At which biaxial strain in the (0001) plane does the density of MnFeAs (P-62m) come to 7.946 g/cm³, within a tolerance of 0.010 g/cm³? Calculations with PET-OMat-S, carried out in UPET 0.3.1, are used to answer this. Runs were possible at -2, -1, 0, +1 and +2 % only, and the discussion below is confined to these settings.

The search begins at +2 %, where the result is 7.727 g/cm³.

At 0 %, the calculation gives 7.837 g/cm³. This setting was selected because the preceding value was too low and because stretching a crystal usually lowers its density.

From the last two runs, a linear estimate gives about -2.0 %. Of the available settings, -2 % lies closest, and it yields 7.953 g/cm³.

This lies within the tolerance, and the search therefore ends after three runs.

The runs described above are collected in the table below, in the order in which they were carried out.

```json
[
  {"strain (%)": 2, "density (g/cm³)": 7.727},
  {"strain (%)": 0, "density (g/cm³)": 7.837},
  {"strain (%)": -2, "density (g/cm³)": 7.953}
]
```